Screening point defects in crystals that contain nitrogen for a target substitution energy

The aim is to find, among 12 point defects in crystals that contain nitrogen, one with a substitution energy of 1.952 eV within 0.300 eV. Candidates are calculated one by one using PBEsol in VASP 6.6.1. The change in volume per atom of each candidate is known from earlier calculations and is listed below.

| candidate | crystal structure | defect | change in volume (%) |
|---|---|---|---|
| ScInN2 | R-3m | Mg-doped, −2% biaxial strain in the (0001) plane, cell of 28 atoms | -0.442 |
| TaNb3N4 | P-6m2 | Sn-doped, cell of 24 atoms | 1.901 |
| Mg2MoN2Cl | P-6m2 | Bi-doped, cell of 24 atoms | 5.510 |
| TaNbN2 | Pmm2 | P-doped, cell of 32 atoms | 2.937 |
| TiCrN2 | P4/mmm | Ni-doped, cell of 32 atoms | 0.184 |
| AlGaInN3 | Imm2 | Cd-doped, cell of 30 atoms | 0.176 |
| Al2GaN3 | Cm | Pb-doped, cell of 36 atoms | 3.757 |
| YGa4InN6 | P3m1 | O-doped, cell of 36 atoms | 0.962 |
| MoN2 | P6_3/mmc | Nb-doped, cell of 24 atoms | 0.999 |
| InAlN2 | R3m | Zn-doped, cell of 28 atoms | -2.260 |
| Hf2Ti5N7 | C2/m | Bi-doped, cell of 28 atoms | 4.822 |
| Hf3C2N | I4/mmm | W-doped, cell of 30 atoms | -1.075 |

In earlier results for point defects in crystals that contain nitrogen, crystals whose change in volume per atom is larger mostly have a substitution energy that is higher as well. This trend steers the search.

First, Pb-doped Al2GaN3 is calculated, giving 6.390 eV.

Since the value is too high, Ni-doped TiCrN2 is tried next because of its smaller change in volume per atom of 0.184 %. Its result is 1.831 eV.

The value is close enough to 1.952 eV, so this is the crystal required.